## Finding the pressure that gives MnTe (NiAs type) the wanted maximum atomic spin moment

The goal is a maximum atomic spin moment of 3.657 μB for MnTe (NiAs type), with a tolerance of 0.010 μB, and the setting we vary is the pressure. Each run is a PBEsol calculation in VASP 6.6.1. The set of possible runs is limited to 0, 1, 2 and 3 GPa.

Our first setting is 0 GPa, and it gives 3.743 μB. So the opening run was at the edge of the range, and it gave too high a value. There is no room to go further out, which means every remaining candidate is on one side. We take 1 GPa next and get 3.658 μB. That meets the target of 3.657 μB within the tolerance. The search took two runs in total.